# Dependence of the mean nearest-neighbour distance of GaInSeS (single layer) on biaxial strain in its plane

A target mean nearest-neighbour distance of 2.5285 Å, with a tolerance of 0.0010 Å, is set for GaInSeS (single layer). The required biaxial strain in its plane is located by calculations with SevenNet-0 in SevenNet 0.13.0. No settings other than -1.5, -0.75, 0, +0.75 and +1.5 % can be used for runs.

The first run, at +1.5 %, gives 2.5422 Å. The value obtained so far is too high. Since stretching a crystal usually moves its atoms apart, +0.75 % was run next, and 2.5352 Å was obtained. By linear estimate, the target should be reached at about +0.03 %. The next run is therefore made at 0 %, which gives 2.5286 Å. The target of 2.5285 Å is thereby met within the tolerance. No further runs are needed.